**ZnSe (wurtzite) and its mean nearest-neighbour distance: a scan of biaxial strain in the (10-10) plane**

This entry records a search for the biaxial strain in the (10-10) plane that brings the mean nearest-neighbour distance of ZnSe (wurtzite) to 2.4110 Å, with a tolerance of 0.0020 Å. Each run uses PET-OMAD-S in UPET 0.3.1. Results can only be obtained for -2.4, -1.2, 0, +1.2 and +2.4 %.

Starting at 0 %, the result is 2.4392 Å.

At this stage the result is too high. It is known that stretching a crystal usually moves its atoms apart, so the search moved to -1.2 %, which gave 2.4270 Å.

The last two runs, joined by a straight line, reach the target at approximately -2.8 %. The next run is therefore at -2.4 %, which gives 2.4121 Å.

This lies within the tolerance, so the search ends here.